The biaxial strain in the (001) plane at which the density of Si3Ge2Sn (Imm2) reaches 4.25 g/cm³, within 0.01 g/cm³, was determined by calculations with PET-OMAD-S in UPET 0.3.1. The answer has to be looked for among -2.4, -1.2, 0, +1.2 and +2.4 %, since runs are possible at these settings only.

At 0 %, the first run gave 4.19 g/cm³. It is known that stretching a crystal usually lowers its density. With the current value too low, the search was therefore moved to −1.2 %, where 4.25 g/cm³ was found. This lies within the tolerance, and the search was stopped after two runs.